Screening crystals of space group I4_1/amd by formation energy

The aim is to find, among 9 crystals of space group I4_1/amd, one with a formation energy of -1.0032 eV/atom to within 0.1000 eV/atom. Each candidate was calculated in turn with PBE in SIESTA.

For each candidate, the volume per atom from earlier calculations is as follows:

| candidate | volume per atom (Å³) |
|---|---|
| ZnCr2O4 | 10.5 |
| YPO4 | 12.3 |
| YAsO4 | 13.7 |
| SrSi2 | 23.2 |
| BaWO4 | 19.8 |
| TiAl2 | 16.0 |
| NaLuO2 | 13.2 |
| Mg2AgSn2 | 24.5 |
| Cr2CuO4 | 10.4 |

Going by earlier results for crystals of space group I4_1/amd, candidates with a larger volume per atom should mostly have a higher formation energy, so the choice is made on that basis.

The first candidate is Mg2AgSn2, with a formation energy of -0.0675 eV/atom. The value is too high, so the next candidate, BaWO4, has a smaller volume per atom (19.8 Å³). It yields -2.7422 eV/atom. From the last two runs, a linear estimate points to a volume per atom of about 22.9 Å³. SrSi2, with 23.2 Å³, is closest among the rest and yields -0.4391 eV/atom. The search ends without a match. Judging by the results so far and the rule that guided the search, the crystal sought should have a volume per atom between 19.8 Å³ and 23.2 Å³, but none of the untried candidates falls within that range. The closest result was that of SrSi2, at -0.4391 eV/atom.